### Matching a set minimum optical phonon frequency: survey of crystals of space group P3m1

This memo sets out a search among 13 crystals of space group P3m1 for a minimum optical phonon frequency of 122 cm⁻¹ within 5 cm⁻¹, calculating one candidate at a time with PBE in VASP. The table below lists the bulk modulus of every candidate, as obtained in earlier calculations.

| candidate | bulk modulus (GPa) |
|---|---|
| Mg2HgTe2S | 38.46 |
| Cd4Hg2Se5S | 45.19 |
| Al2GaN3 | 186.34 |
| MgZn2O3 | 124.57 |
| AlInSbAs | 48.68 |
| Mg2ZnS3 | 59.66 |
| YGaO3 | 69.94 |
| Zn2BeSeS2 | 69.98 |
| LiYSO | 81.59 |
| MgZn2Se3 | 51.83 |
| AlGa5As2P4 | 65.44 |
| TiWC | 241.44 |
| SiGe4Sn | 57.15 |

Among crystals of space group P3m1, a higher bulk modulus has generally gone with a higher minimum optical phonon frequency in earlier results, and the search is steered accordingly.

We began with Mg2ZnS3, which gives 66 cm⁻¹. Next comes LiYSO, chosen for its higher bulk modulus of 81.59 GPa because the last result was too low, and it yields 123 cm⁻¹. This is the crystal sought, and the search ends after two runs.